**Tuning the transverse strain of ZrZnNi4 (F-43m) by strain along [001] under uniaxial stress**

The question is which strain along [001] under uniaxial stress brings the transverse strain of ZrZnNi4 (F-43m) to 0.33 %, within 0.06 %. It is answered by SevenNet-0 calculations carried out with SevenNet. Runs are available at -1.6, -0.8, +0.8 and +1.6 % and at no intermediate or further settings.

At +0.8 %, the first calculation gives -0.32 %. Because a crystal that is stretched in one direction usually shrinks across it, a value that is too low indicates which side to search. The next setting was -1.6 %, and the result was 0.66 %. Drawing a straight line through the last two points puts the target near -0.79 %. The run at -0.8 %, the nearest available setting, gives 0.33 %. This is sufficiently close to the target of 0.33 %, so the search ends after three runs.

All runs described above are summarised in the following table in chronological order.

| strain (%) | transverse strain (%) |
|---|---|
| 0.8 | -0.32 |
| -1.6 | 0.66 |
| -0.8 | 0.33 |